In this example, runs with PET-OMAD-S+D3(BJ) in UPET are made at different settings of biaxial strain in the (001) plane until the volume per atom of InHF2 (P4/mmm) lies within 0.030 Å³ of 15.723 Å³. Calculations are available only at the following settings: -2.4, -1.6, -0.8 and 0 %.

The search starts at 0 %. The result there is 16.182 Å³. So far the value is too high. It is known that stretching a crystal usually gives it more volume. The search therefore moves to -1.6 %, with the result 15.723 Å³. The result lies within the tolerance of the target value, and the search stops after two runs.